The search covers 12 crystals of space group Pmm2. Target: a mean nearest-neighbour distance of 2.613 Å, within 0.030 Å. Each run is one LAK calculation in VASP for one candidate. We already have the mean atomic mass for all candidates. They are listed here.

```
candidate	mean atomic mass (u)
AlInSbP	73.63
ZnCdSeS	72.21
Al4SbAs3	56.81
ZrHfPb2O6	78.01
Ni2WMo	99.29
BC2N	12.21
CdHgSeS	106.01
TiVN2	31.71
KScZr2O6	36.25
BSi2N	20.25
IrRu3	123.86
CoNiSiGe	54.59
```

Among crystals of space group Pmm2, earlier results link mean atomic mass and mean nearest-neighbour distance: those with a higher mean atomic mass mostly have a larger mean nearest-neighbour distance. This helps us pick.

The search begins with BC2N, which gives 1.555 Å. The result is below the target. Next: a crystal with a higher mean atomic mass, namely CdHgSeS (106.01 u). Result: 2.633 Å. So the search ends with this crystal, close enough to 2.613 Å.